# Effective electron mass across crystals that contain germanium and the search for a target value

Among 16 crystals that contain germanium, I looked for one with an effective electron mass of 0.423 mₑ to within 0.010 mₑ. The calculations were done with PBEsol in SIESTA, one candidate at a time. The relaxation of the structures was done separately, with PBE, before these calculations.

We already have the minimum direct gap of each candidate from earlier calculations. I have listed them here:

```
candidate	structure	minimum direct gap (eV)
Si2GeN4	Cc	3.33
SiGeSn2O8	Immm	0.83
SiGeN2O	P2_1	3.64
Ge5SnN8	R-3m	0.98
Hf2GeN4	Pm	1.25
Mg4SiGe3N8	P1	2.57
MgZn4GeO6	P3m1	1.09
Zr6HfGeO16	C2	4.09
Si5GeC6	P3m1	3.01
ZrGe3Sn2O9	P-3m1	2.04
Si7GeC8	P3m1	3.22
Hf3Ge3N8	P-6	1.28
GeO2	Pnma	2.69
Ge2SiN4	Cc	2.50
Zr3GeO8	P-4m2	0.88
Si13Ge	R3m	1.27
```

Among crystals that contain germanium, a larger minimum direct gap has mostly gone with a larger effective electron mass in earlier results. That helped decide which candidate to try. I started with SiGeN2O, which gave 0.505 mₑ. The result lies above the target. The next candidate was Si2GeN4, with a smaller minimum direct gap of 3.33 eV, and it gave 0.561 mₑ. Here the rule of thumb failed: Si2GeN4 moved the result away from the target. Other things besides the minimum direct gap play a part, and the search went on. Since the result is above the target, I moved to a smaller minimum direct gap and took Si5GeC6 (3.01 eV), which gave 0.428 mₑ. Since that is close enough to 0.423 mₑ, this crystal is the one the search was meant to find, and the search ends after three runs.